One at a time, 11 crystals that contain zinc are calculated with MACE-MPA-0+D3(BJ) in MACE until one shows an elastic constant C11 of 168.40 GPa, within 9.00 GPa.

Values of the mean nearest-neighbour distance for all candidates are available from earlier calculations and appear below.

```
candidate   structure  mean nearest-neighbour distance (Å)
ZnBe3Te3S         R3m                               2.3000
La2ZnSiO6      P4/mmm                               1.9950
Zn2Al3GaO8       R-3m                               1.9359
MgZn2CdO4         R3m                               2.0023
ZnSiN2            R3m                               1.7807
Zn2Ga2CdO6        R3m                               1.9955
Zn4TeSe3          R3m                               2.4737
ZnSn7O8          I4mm                               2.1980
Zn2Al2CdO6        R3m                               1.9559
Mg3Zn2CdS6       P3m1                               2.3916
Mg3ZnSe4         P3m1                               2.5267
```

Earlier results for crystals that contain zinc show that those with a larger mean nearest-neighbour distance mostly have a lower elastic constant C11, which guides the choice among these candidates.

Calculated first, Mg3ZnSe4 gives 79.21 GPa. With the result below the target, ZnBe3Te3S is chosen for its smaller mean nearest-neighbour distance of 2.3000 Å. It gives 109.81 GPa. Linear estimation from the last two results suggests a mean nearest-neighbour distance of about 1.8659 Å. Nearest among those left is Zn2Al3GaO8, with 1.9359 Å, which gives 340.38 GPa. A straight line through the last two results puts the target at a mean nearest-neighbour distance of about 2.2075 Å. Of those left, ZnSn7O8 comes nearest (2.1980 Å), and it gives 93.14 GPa. Since the result is too low, the next candidate has a smaller mean nearest-neighbour distance. This is MgZn2CdO4, at 2.0023 Å, and it gives 170.70 GPa. Since this is within the tolerance of the target value, this crystal is the one that was looked for, found after five runs.